The search varies the biaxial strain in the (0001) plane until the volume per atom of CoO (R-3m) matches 9.42 Å³ within 0.01 Å³, using PBE in Quantum ESPRESSO. Only the settings 0, +1, +2 and +3 % are available for this search.

At 0 %, the first calculation gives 9.23 Å³. The value so far is too low. Since stretching a crystal usually gives it more volume, the search moves to +2 %, which gives 9.42 Å³. The value falls within the tolerance of the target, which ends the search.